Calculations with PET-MAD-S 1.6, run in UPET, are used here to find the pressure that brings the lattice parameter b of HfWO5 (Pmma) to 3.8162 Å within 0.0020 Å. The search is confined to 0, 2.5, 5 and 10 GPa, as these are the only settings at which runs can be made.

Starting at 2.5 GPa, the calculation gives 3.8042 Å.

The result so far is too low, and physics points the way: pressure usually shortens the lattice parameters. Moving accordingly to 0 GPa gives 3.8166 Å. That is within the tolerance, so the search ends after two runs.